# Which pressure gives CdPbSeS (R3m) the band gap we want

This search looks for the pressure that gives CdPbSeS (R3m) a band gap of 0.813 eV, within 0.007 eV. All runs use r2SCAN+D3(BJ) in GPAW. The crystal structures had been relaxed with PBEsol before these calculations. The available settings are 0, 1, 2 and 4 GPa, and no others can be run.

Starting at 2 GPa, we get 0.793 eV. That is too low, and from one run we cannot tell which way to go, so the second run is at 1 GPa. It gives 0.828 eV. The search ends without a match. The target of 0.813 eV lies between the results for 1 GPa and 2 GPa, which are neighbouring settings, but neither result is within the tolerance. The closest is 1 GPa with 0.828 eV. A straight line between the two results would reach the target at about 1.4 GPa.